To establish the share of N replaced by C at which the volume per atom of Ti2N (I4_1/amd) equaled 12.51 Å³ to within 0.03 Å³, a series of PBEsol calculations was run in VASP. Only the settings 0, 25, 50, 75 and 100 % were available for the calculations.

At 0 %, the initial run resulted in 12.34 Å³.

Since the opening run at an outermost setting fell short of the target, the search continued on the one remaining side, with 25 %, which yielded 12.52 Å³.

This met the target of 12.51 Å³ within the tolerance, completing the search after two runs.